**Adjusting strain along [0001] under uniaxial stress to reach a specified uniaxial stress in TaCrWC (P-3m1)**

Target: a uniaxial stress of 3.820 GPa (tolerance 0.700 GPa) for TaCrWC (P-3m1), to be reached by adjusting the strain along [0001] under uniaxial stress. Method PET-MAD-S 1.6, code UPET. The choice of setting is restricted to -2.4, -1.2, +1.2 and +2.4 %.

A first calculation at −1.2 % yields −3.196 GPa. Because more stretching needs more tensile stress, a value that is too low calls for a move toward +2.4 %. That run gives 7.839 GPa. From the last two runs, a linear estimate gives roughly +1.1 %. The closest setting that can be used is +1.2 %. It yields 3.994 GPa. That meets the target of 3.820 GPa. Search complete.

All runs described above are listed below in the order in which they were made.

```
strain (%)  uniaxial stress (GPa)
−1.2                       −3.196
2.4                         7.839
1.2                         3.994
```